The task is to find, among 11 crystals of three elements, a crystal whose minimum direct gap is 2.4 eV to within 0.2 eV. The minimum direct gap is computed with PBE in SIESTA 5.4.2, one crystal after another. The structures used here were not relaxed with the same method: they had been relaxed with PBEsol beforehand.

The following table gives the known mean atomic mass of each candidate.

```
candidate          mean atomic mass (u)
Zn3CdO4 (P3m1)                     46.6
LiInO2 (I4_1/amd)                  38.4
SrHgO2 (Pnma)                      80.1
TiSiC2 (R3m)                       25.0
Hf2SeS3 (Imm2)                     88.7
Zr2Hf3O10 (R-3m)                   58.5
ScAlO3 (R3c)                       24.0
AlGa5P6 (Cm)                       46.8
MgSiO3 (C2/m)                      20.1
CaMgO2 (R-3m)                      24.1
SrCaO2 (Pnma)                      39.9
```

Earlier results for crystals of three elements show that those with a higher mean atomic mass mostly have a smaller minimum direct gap. We use this to decide which candidate to try next.

The first calculation, for Zn3CdO4, gives 0.3 eV.

As the value falls short of the target, the next candidate is chosen with a lower mean atomic mass. This is MgSiO3 (20.1 u), which yields 4.9 eV.

Drawing a straight line through the last two results, we expect the target at a mean atomic mass of roughly 34.5 u. We take LiInO2 (38.4 u) and obtain 2.5 eV.

This is the crystal that meets the target of 2.4 eV, so the search is complete.